Question: at which thickness of a film with (001) faces does the surface energy of Ta2VC3 (Immm) reach 2.728 J/m², within 0.005 J/m²? Calculations with MACE-MPA-0 in MACE 0.3.16 answer it. Runs are available only at 4.7, 9.3, 14 and 18.6 Å.

Run 1 at 14 Å gives 2.718 J/m². That is too low. One run does not show which way to go. A second run is made at 4.7 Å. It gives 2.897 J/m². The target lies between the results at 4.7 Å and 14 Å. So the next run is at 9.3 Å, between them. It gives 2.731 J/m². That is close enough to 2.728 J/m². Search done after three runs.